Setting the mean nearest-neighbour distance of Li2ClF (P4/mmm) through the strain along [100] under uniaxial stress

We determine the strain along [100] under uniaxial stress for which the mean nearest-neighbour distance of Li2ClF (P4/mmm) comes to 2.3099 Å, within 0.0020 Å, by a sequence of calculations with PBE in VASP 6.6.1. At settings other than -1.5, 0, +1.5 and +3 %, no runs could be done.

Starting at 0 %, one obtains 2.3199 Å.

Being too high, the result calls for a change of setting whose direction is not yet known. The run at +1.5 % gives 2.3085 Å. With this value the tolerance is met, and the search is complete.